To find which of 9 crystals of space group Amm2 that contain phosphorus came to a bulk modulus of 195.6 GPa, within 6.0 GPa, candidates were calculated singly in SevenNet with SevenNet-0. Below, each candidate is listed with its formation energy, taken from earlier calculations.

```json
[
  {"candidate": "In4As3P", "formation energy (eV/atom)": -0.223},
  {"candidate": "Al4As3P", "formation energy (eV/atom)": -0.533},
  {"candidate": "In4SbP3", "formation energy (eV/atom)": -0.150},
  {"candidate": "Ta2Nb2WMoP6", "formation energy (eV/atom)": -0.806},
  {"candidate": "Ga4As3P", "formation energy (eV/atom)": -0.367},
  {"candidate": "Sr2Pd4BiAsP2", "formation energy (eV/atom)": -0.759},
  {"candidate": "CdSnP2", "formation energy (eV/atom)": -0.068},
  {"candidate": "Ta2NbP3", "formation energy (eV/atom)": -0.907},
  {"candidate": "TaNbWP3", "formation energy (eV/atom)": -0.768}
]
```

Among crystals of space group Amm2 that contain phosphorus, a higher formation energy had mostly gone with a lower bulk modulus in earlier results. The choice was guided by this.

1. First, Sr2Pd4BiAsP2 was taken, giving a bulk modulus of 78.0 GPa.
2. Since the value fell short of the target, the next candidate was Ta2Nb2WMoP6, with a lower formation energy of -0.806 eV/atom. Its result was 196.5 GPa.

With this result the crystal sought was found, and no further candidates were calculated.